# Finding the share of Ba replaced by Sr that gives Ba6GaBiO2 (P4/mmm) the density we want

We want the share of Ba replaced by Sr at which the density of Ba6GaBiO2 (P4/mmm) reaches 5.449 g/cm³, within 0.040 g/cm³, and we find it with PBE calculations in the unnamed plane-wave code. Here the calculations cover 0, 16.7, 50, 83.3 and 100 % and no other settings.

At 83.3 %, our first calculation gives 5.159 g/cm³. That is too low, and one run doesn't tell us which way to go, so we try 16.7 % next, which gives 5.635 g/cm³.

If we draw a straight line through the last two points, it reaches the target near 43 %. We run the closest available setting, 50 %, and get 5.428 g/cm³. That falls inside the tolerance around the target, and we are done after three runs.